Calculations with AM05 (SIESTA 5.4.2) are used to find the shear strain between [001] and [100] that brings the band gap of MgH2 (rutile) to 3.38 eV, within 0.01 eV. Calculations are available only at the following settings: 0, +2.25, +4.5 and +6.75 %.

At 0 %, the initial calculation yields 3.41 eV. With the first result, obtained at the end of the range, exceeding the target, the remaining candidates all lie on one side. +4.5 % follows and yields 3.32 eV. Taking the last two results as linear gives about +1.5 % for the target. The nearest available setting is +2.25 %, with 3.38 eV. With this result inside the tolerance, the search concludes after three runs.